## Which of the crystals of space group P-3m1 that contain nitrogen has the density of states near the Fermi level we need

The question was which of these 11 crystals of space group P-3m1 that contain nitrogen reaches a density of states near the Fermi level of 0.393 states/eV per atom, give or take 0.010 states/eV per atom. I worked through them one by one with WC in FLEUR MaX-R8.1. The structures themselves come from an earlier relaxation with PBEsol. I already had the mean atomic mass for all of them:

| candidate | mean atomic mass (u) |
|---|---|
| WMoN2 | 77 |
| HfCrN2 | 65 |
| ZrV2N3 | 39 |
| TiMoN2 | 43 |
| Nb4Al2CN | 56 |
| Ti4Al2CN | 34 |
| HfNb2CN2 | 67 |
| TaMoN2 | 76 |
| ZrHf2C2N | 81 |
| ZrMoN2 | 54 |
| Ti2MoN3 | 39 |

I chose with one rule in mind: for crystals of space group P-3m1 that contain nitrogen, earlier results show the mean atomic mass and the density of states near the Fermi level mostly move in opposite directions, so a higher mean atomic mass points to a lower density of states near the Fermi level. The first candidate was HfCrN2. Its density of states near the Fermi level is 0.336 states/eV per atom. That was too low. I tried Nb4Al2CN next, with a mean atomic mass of 56 u, which is lower, and found 0.400 states/eV per atom. So this is the crystal I was looking for, and I stopped after two runs.